The task in this entry is to find, among 13 crystals of the Cu3Au type that contain gold, one whose elastic constant C11 is 209.42 GPa within 2.00 GPa. Each candidate is calculated separately with PBEsol in Quantum ESPRESSO 7.5.

Earlier calculations give the following values of volume per atom for the candidates.

| candidate | volume per atom (Å³) |
|---|---|
| Co3Au | 12.1 |
| Ag3Au | 16.7 |
| GaAu3 | 16.7 |
| CuAu3 | 15.6 |
| NiAu3 | 15.4 |
| LiAu3 | 15.8 |
| InAu3 | 17.9 |
| Zn3Au | 14.5 |
| AlAu3 | 16.5 |
| ZnAu3 | 16.2 |
| CdAu3 | 17.5 |
| MgAu3 | 16.9 |
| Au3Pb | 19.5 |

Among crystals of the Cu3Au type that contain gold, a larger volume per atom has mostly gone with a lower elastic constant C11 in earlier results. I let this guide which candidate to try. CuAu3 comes first and gives 205.10 GPa. Too low. I therefore pick NiAu3, whose volume per atom is smaller at 15.4 Å³, and obtain 209.43 GPa. The search is complete after two runs, since this is the crystal sought.